Matching a wanted net spin moment per atom across films that contain ruthenium

This workflow searches 9 films that contain ruthenium for one whose net spin moment per atom equals 1.549 μB to within 0.060 μB, calculating candidates one after another with PBE in VASP. The table below lists the density of states near the Fermi level of each candidate, as known from earlier calculations.

| candidate | crystal structure | film | DOS within 0.2 eV of the Fermi level (states/eV per atom) |
|---|---|---|---|
| Co5NiRu(010) | Cm | 3.8 Å | 1.601 |
| SrRuO3(001) | Pnma | 8.4 Å | 0.391 |
| Ru3W3Se2O10(100) | – | 10 Å, Se at the surface | 0.452 |
| CoIrRu(100) | Imm2 | 5.4 Å | 1.560 |
| Fe2Ni5Ru3(110) | – | 9 Å, Fe at the surface | 1.298 |
| Fe2NiRu(110) | P4/mmm | 6.3 Å | 1.583 |
| PtRuO4(100) | Cmmm | 6.4 Å | 0.606 |
| Fe5Ni7Ru2(001) | – | 9 Å, Ru at the surface | 1.272 |
| Fe3Ru2(110) | – | 10 Å, Ru at the surface | 1.212 |

Earlier results for films that contain ruthenium indicate that a higher density of states near the Fermi level mostly goes with a larger net spin moment per atom, and the workflow uses this to choose among the candidates. The search starts with PtRuO4(100), and the calculation gives 0.156 μB. The result falls short of the target, so the search moves to Co5NiRu(010), whose density of states near the Fermi level of 1.601 states/eV per atom is higher. It gives 1.544 μB. Co5NiRu(010) meets the target of 1.549 μB with 1.544 μB, after two runs.